## Tuning the in-plane stress of RuSn2 (I4/mcm) by biaxial strain in the (110) plane

Calculations with HISS in the unnamed plane-wave code are used to determine the biaxial strain in the (110) plane at which RuSn2 (I4/mcm) has an in-plane stress of 5.01 GPa, within 0.60 GPa. Because the runs were restricted to -2, -1, +1 and +2 %, intermediate settings are not considered here.

The first run, at +1 %, gives 2.74 GPa. As the result is too low and more stretching needs more tensile stress, the search moves to +2 %. That run gives 5.20 GPa. The result is close enough to the target value of 5.01 GPa, so the search ends after two runs. An interpolation between the calculated points places exactly 5.01 GPa at about +1.92 %.